The aim is to identify which of 13 crystals of four elements has a density of 5.0 g/cm³, within 0.3 g/cm³. The density is calculated for one candidate at a time, using PET-MAD-S 1.6 in UPET. The mean atomic mass is already known for each candidate and is listed in the following table.

| candidate | mean atomic mass (u) |
|---|---|
| ScZnGaO4 (R3m) | 34.87 |
| ZrTaCN (P4/mmm) | 74.55 |
| CaZnBiF (P4/nmm) | 83.36 |
| SiGe4Sn2Pb (Pm) | 95.40 |
| Zr2Ti4NbN7 (R-3m) | 40.35 |
| TaPb2AsO6 (Fm-3m) | 76.63 |
| BeCdSeS (Pmm2) | 58.11 |
| TiNbMoSi6 (P2) | 45.03 |
| Al2In3As2P3 (R3m) | 64.12 |
| Mg3Zn4CdSe8 (P3m1) | 67.41 |
| Al3InB2N6 (P3m1) | 25.12 |
| Sr4ScNbSe8 (C2/m) | 80.01 |
| ZrHf5C3N3 (Cm) | 88.48 |

Previous calculations on crystals of four elements show a tendency for the density to be higher when the mean atomic mass is higher. This tendency informs the choice of the next candidate.

The first calculation is carried out for SiGe4Sn2Pb and yields a density of 5.7 g/cm³. The value lies above the target. The search therefore moves to ZrHf5C3N3, whose mean atomic mass of 88.48 u is lower, and obtains 12.1 g/cm³. Contrary to expectation, the result for ZrHf5C3N3 is further from the target. The mean atomic mass alone does not account for the behaviour, and the search continues. Since the result exceeds the target, the next candidate should have a lower mean atomic mass. Al3InB2N6, at 25.12 u, is selected and yields 4.3 g/cm³. From the last two results, a linear estimate indicates a mean atomic mass of approximately 30.81 u. The next candidate is therefore ScZnGaO4 (34.87 u), with the result 5.1 g/cm³. This crystal meets the criterion, and no further candidates need to be examined.